Searching crystals with the cubic perovskite structure that contain iodine for a given lattice parameter a

I wanted to find, among 11 crystals with the cubic perovskite structure that contain iodine, one with a lattice parameter a of 5.8512 Å give or take 0.0200 Å. Each candidate was calculated in turn with PBEsol in GPAW 26.7.0.

The table below gives the known mean atomic mass of each candidate.

| candidate | mean atomic mass (u) |
|---|---|
| CsBaI3 | 130.2 |
| CsGeI3 | 117.2 |
| RbPbI3 | 134.7 |
| KCdI3 | 106.4 |
| KGeI3 | 98.5 |
| CsPbI3 | 144.2 |
| TlPbI3 | 158.5 |
| RbSnI3 | 117.0 |
| CsCdI3 | 125.2 |
| CsSrI3 | 120.2 |
| KSnI3 | 107.7 |

I chose the next candidate using a trend from earlier results: for crystals with the cubic perovskite structure that contain iodine, a higher mean atomic mass mostly means a larger lattice parameter a.

I began with KGeI3. Its lattice parameter a comes out at 5.8126 Å. The value is too low, so KCdI3 is tried next for its higher mean atomic mass of 106.4 u. It gives 5.8592 Å. This crystal is the one I was searching for.